Calculations with r2SCAN in the unnamed plane-wave code are used to find at which biaxial strain in the (0001) plane the band gap of Si2Ge (P-3m1) comes to 0.163 eV, within 0.020 eV. The available settings are -3.6, -2.4, -1.2 and 0 %. No other settings can be run.

At 0 %, the first run gives 0.600 eV. The first run used a setting at one end of the range. Its result was too high. Only settings on one side remain, so the next run uses -2.4 %. It gives 0.353 eV. A linear estimate from the last two runs puts the target near -4.2 %. We run at -3.6 %, the closest setting, and get 0.167 eV. That is close enough to 0.163 eV. No further runs are needed.